**Exercise: setting the transverse strain of Pb4Te3Se (R-3m) by changing the strain along [11-20] under uniaxial stress**

Using rev-vdW-DF2 in CP2K 2026.2, we search for the strain along [11-20] under uniaxial stress at which the transverse strain of Pb4Te3Se (R-3m) equals 1.00 % within 0.09 %. You can only run the calculation at the following settings: -3, -1.5, +1.5 and +3 %.

The first run, at +3 %, gives -0.91 %.

At this point the result is too low, and a crystal that is stretched in one direction usually shrinks across it. The search therefore continues with -1.5 %, which yields 0.47 %.

A linear estimate based on the last two runs points to about -3.2 %. We take the nearest available setting, -3 %, which gives 0.95 %.

That is close enough to the target of 1.00 %, and we stop after three runs.